The goal is a volume per atom of 27.6 Å³ for AlGa2Sb3 (Imm2), within 0.1 Å³. We look for the pressure that gives it. The runs use PET-MAD-S 1.6+D3(BJ) in UPET 0.3.1. Nothing between the listed points is computed. The available settings are 0, 1.5, 3, 4.5 and 6 GPa.

The first run is at 4.5 GPa. It gives 26.6 Å³.

Right now we are too low. From physics, pressure lowers the volume per atom. So the next run should use 3 GPa. That run gives 27.2 Å³.

From a straight line through the last two runs, the target sits at roughly 2.0 GPa. Running at 1.5 GPa, the closest option, gives 27.9 Å³.

The target 27.6 Å³ is between two neighbouring settings, 1.5 GPa and 3 GPa. Each result is outside the tolerance. The closer of the two is 1.5 GPa, which gives 27.9 Å³. If we connect the two results with a straight line, it reaches the target at about 2.1 GPa.